# Target mean nearest-neighbour distance in crystals of space group P3m1

The mean nearest-neighbour distance of 13 crystals of space group P3m1 is calculated one by one with LDA (SIESTA) until one reaches 2.59 Å within 0.02 Å.

Known mean atomic mass for all candidates:

\begin{tabular}{lr}
\hline
candidate & mean atomic mass (u) \\
\hline
ZrSn2Te3SeS2 & 94.9 \\
Nb3MoSeS7 & 56.5 \\
InCu2Pd2SnBi2 & 123.9 \\
ZnHgS2 & 82.5 \\
TiSnSeS3 & 57.0 \\
Hg6SeS5 & 120.2 \\
Pt2TeSe3 & 125.8 \\
NbBrN & 62.3 \\
SiGe5Sn2 & 78.6 \\
TaVCN & 64.5 \\
BiSbTe2 & 146.5 \\
Ag2ICl & 94.5 \\
GaInP2 & 61.6 \\
\hline
\end{tabular}

Among crystals of space group P3m1, those with a higher mean atomic mass have mostly had a larger mean nearest-neighbour distance in earlier results, so the search uses mean atomic mass as a guide.

Began with GaInP2, which gives 2.40 Å.

Below target, so higher mean atomic mass next: ZnHgS2, mean atomic mass 82.5 u, gives 2.35 Å.

Against the heuristic: ZnHgS2 is further from the target. Mean atomic mass is not all that counts. Continuing. To bring the result up, Hg6SeS5 is calculated next, with a higher mean atomic mass of 120.2 u. It gives 2.53 Å.

Linear estimate: mean atomic mass about 132.8 u. Closest remaining candidate Pt2TeSe3 (125.8 u): 2.60 Å.

This crystal fits. No further candidates checked.